GaIn3N4 (C2/m): adjusting the biaxial strain in the (001) plane to reach a set strain normal to the plane

Suppose we need GaIn3N4 (C2/m) with a strain normal to the plane of -1.1 %, within 0.1 %. Which biaxial strain in the (001) plane achieves this? Calculations with PET-MAD-S 1.6 in UPET will tell. Calculations are available only at the following settings: -1.6, -0.8, +0.8 and +1.6 %.

Starting at -1.6 %, the calculation yields 1.3 %. So far the result is too high. We know that a crystal that is stretched in a plane usually gets thinner across it. Following that, the next run uses -0.8 % and yields 0.6 %. From a linear estimate based on the last two results, the target lies near +1.14 %. At +0.8 %, the closest setting, the result is -0.6 %. The linear estimate from the last two runs is about +1.47 %. Taking the nearest setting, +1.6 %, we find -1.2 %. With this result inside the tolerance, the search ends after four runs.